A search among crystals that contain lead for a chosen minimum direct gap

My question here is which of 9 crystals that contain lead reaches a minimum direct gap of 0.35 eV, with a tolerance of 0.08 eV. I answered it by calculating candidates one after another with LDA (VWN) in FLEUR MaX-R8.1. Before these calculations, I relaxed the structures with a different method, PBEsol. The table below gives the mean atomic mass of every candidate, which was known before the search began.

| candidate | structure | mean atomic mass (u) |
|---|---|---|
| Pb3Te2S | I4/mmm | 151.48 |
| Pb4TeSe2S | C2/m | 143.30 |
| CaWPb2O6 | Fm-3m | 73.43 |
| Sr2SnPbO6 | I4/m | 59.71 |
| PbTiO3 | I4/m | 60.61 |
| Pb3TeSeS | I4mm | 143.37 |
| HfTiPb2O6 | P4/mmm | 73.68 |
| CsPbBr3 | cubic perovskite | 115.96 |
| PbZrO3 | cubic perovskite | 69.28 |

My choice is guided by earlier results for crystals that contain lead, in which those with a higher mean atomic mass mostly show a smaller minimum direct gap.

I began with Pb3Te2S, for which the minimum direct gap comes out as 0.17 eV. Too low. The next choice is therefore Pb3TeSeS, with a lower mean atomic mass of 143.37 u. Its result is 0.38 eV. I stop here, since this crystal meets the target of 0.35 eV.